At what thickness of a film with (11-20) faces does AlGaPN (P3m1) have an ionisation energy of 5.35 eV, within 0.03 eV? LDA runs in Quantum ESPRESSO 7.5 are used to find out. Runs are possible only at 3.5, 5.2, 6.9 and 8.6 Å.

Run one: 8.6 Å, giving 5.11 eV.

Already at an end of the range, the first run gave a value that is too low. That leaves settings on one side only. Next is 6.9 Å, which gives 5.36 eV.

Here the search ends, since the result is within the tolerance.